### Finding the share of Hg replaced by Mg at which HgTe (zinc blende) reaches a set volume per atom

The aim is the share of Hg replaced by Mg at which the volume per atom of HgTe (zinc blende) comes to 34.60 Å³, within 0.10 Å³. The runs use PET-OMat-S in UPET. Only the settings 0, 25, 50, 75 and 100 % can be computed.

The first run, at 50 %, gives 35.63 Å³. Above the target, and with one run the way to go is unclear. The run at 75 % gives 35.12 Å³. The direction was right, the step too small. At 100 %, further along, the value is 34.54 Å³. This is within the tolerance, so the search ends.